**Picking out one of the crystals that contain yttrium by its volume per atom**

We search 11 crystals that contain yttrium for a volume per atom of 10.86 Å³, within 0.09 Å³, calculating one candidate at a time with PBE in the unnamed plane-wave code. Our starting point is the mean atomic mass of each candidate, listed below.

```
candidate   structure  mean atomic mass (u)
YSc2Al2N5         R3m                  30.3
Y2ScTiO6         I4/m                  36.7
YSc2Ga2N5         R3m                  38.8
YGa2N3           Cmcm                  45.1
YSc2In2N5         R3m                  47.8
YAl2N3           Cmcm                  30.8
LaY3Al4O12      Im-3m                  35.3
LiYTa        P6_3/mmc                  92.3
YPO4         I4_1/amd                  30.6
LuYTa2O8           C2                  62.8
YScAl2O6        I-42m                  28.4
```

Among crystals that contain yttrium, a higher mean atomic mass mostly goes with a larger volume per atom, according to earlier results. This guides our next pick.

We begin the search with YPO4 and obtain 12.28 Å³. We need a lower value, so we choose YScAl2O6, with a lower mean atomic mass of 28.4 u. Its result is 9.95 Å³. Since the value lies below the target, we move to a higher mean atomic mass and take YSc2Al2N5, at 30.3 u. It yields 10.91 Å³. This is the crystal we are looking for, so the search stops here.